We seek the pressure at which NiCuTeSe (R3m) attains a mean nearest-neighbour distance of 2.5046 Å, within 0.0040 Å, using AM05 calculations in Quantum ESPRESSO 7.5. Calculations are, however, available only at 0, 4, 8 and 12 GPa, so the answer must be drawn from these settings alone.

A first calculation at 4 GPa produces 2.4784 Å.

Because pressure usually brings the atoms closer together, a value that is too low indicates which side of the range to explore. The next run, at 0 GPa, yields 2.5064 Å.

As this is within the tolerance of the target, the search is complete, having required two runs in all.